Finding the strain along [010] under uniaxial stress that gives FeMoB8 (C2/m) the wanted density

At which strain along [010] under uniaxial stress does the density of FeMoB8 (C2/m) reach 5.08 g/cm³, within 0.01 g/cm³? I ran MACE-MPA-0 calculations in MACE 0.3.16 to find out. For this check, the available settings are -2.25, -1.5, -0.75 and 0 %, so the answer has to come from one of those.

Starting point 0 %, result 4.99 g/cm³. Stretching a crystal usually lowers its density. Given that the value is too low, −1.5 % is the sensible next setting, and it gives 5.05 g/cm³. A linear estimate gives about −2.25 %. The closest available setting is −2.25 %, with 5.07 g/cm³. That meets the target of 5.08 g/cm³ within the tolerance. The search is finished.